## Screening sheets that contain gallium for a chosen band gap

The target is a band gap of 0.76 eV, within 0.10 eV. The candidates are 9 sheets that contain gallium. Each run uses r2SCAN in VASP 6.6.1 on one candidate.

Earlier calculations give the mean nearest-neighbour distance for every candidate. They are listed below.

```
candidate      mean nearest-neighbour distance (Å)
Al3GaIn4Se2S6                               2.3612
NbGaTe2Se2                                  2.5888
GaTlSeS                                     2.5271
Al4GaInSe6                                  2.4516
GaN                                         1.8411
GaSnSbS4                                    2.6437
Al3GaTeSeS2                                 2.4144
Ga3Hg3Te2Se4                                2.5250
Ga4Se3S                                     2.4132
```

Within sheets that contain gallium, the band gap is mostly smaller where the mean nearest-neighbour distance is larger. This rule from earlier results directs the search. The search starts with GaSnSbS4. The result is 0.58 eV. This result is too low. A crystal with a smaller mean nearest-neighbour distance is therefore next. This is GaTlSeS, with a mean nearest-neighbour distance of 2.5271 Å. It gives 0.75 eV. This value is close enough to the target. No further crystal is checked.